# Target volume per atom in crystals of three elements

Target: a volume per atom of 18.34 Å³, within 0.60 Å³. Candidates: 13 crystals of three elements. Method: rSCAN in VASP, one candidate at a time. The table lists the mean atomic mass of each candidate. These values are already known.

```
candidate          mean atomic mass (u)
Ga2InAs3 (P3m1)                    79.8
Pb2SeS (P4/mmm)                   131.4
CrAgO2 (R-3m)                      48.0
Al2NiCu (Heusler)                  44.1
AuPdSn2 (P-31m)                   135.2
Al4NiOs3 (Im-3m)                   92.2
TiTa3P4 (Pm-3m)                    89.3
KLaS2 (R-3m)                       60.5
SrHfO3 (I4/mcm)                    62.8
CaSnO3 (R-3)                       41.4
MgSiAs2 (R-3m)                     50.6
GaIn2N3 (P3m1)                     56.9
AlBN2 (Cm)                         16.5
```

For crystals of three elements, earlier results link the two properties. Those with a higher mean atomic mass mostly have a larger volume per atom. The next candidate is chosen on this basis.

1. First candidate: Al2NiCu. Result: 12.21 Å³.
2. The result is below the target. Next is Ga2InAs3, whose mean atomic mass is higher, at 79.8 u. It gives 24.68 Å³.
3. Linear estimate: a mean atomic mass of about 61.6 u. Nearest remaining candidate: KLaS2 (60.5 u). Result: 29.04 Å³.
4. The result for KLaS2 moved away from the target, against the rule of thumb. So mean atomic mass is not all that counts. The search goes on. Since the value is too high, we move to CrAgO2, which has a lower mean atomic mass (48.0 u). The result is 11.97 Å³.
5. A straight line through the last two results points to a mean atomic mass of about 52.7 u. So MgSiAs2, with 50.6 u, is next. This gives 18.74 Å³.

This crystal is the match. The search took five runs.